Adjusting thickness of a film with (111) faces to reach a chosen mean nearest-neighbour distance in Pd (fcc)

Task: find the thickness of a film with (111) faces at which the mean nearest-neighbour distance of Pd (fcc) reached 2.64 Å, within 0.01 Å. Calculations were run with EAM in LAMMPS. Runs were possible only at 4.5, 9, 13.4 and 17.9 Å.

Run 1 was made at 17.9 Å and gave 2.72 Å. The result of the first run, made at an end of the range of settings, was too high. That left only the settings on one side. 13.4 Å was tried next and gave 2.71 Å. Since the last step had not gone far enough, the next run went further, to 9 Å, and gave 2.69 Å. The change went toward the target but did not reach it. A run further on, at 4.5 Å, gave 2.64 Å. That met the target within the tolerance. The search was closed after four runs.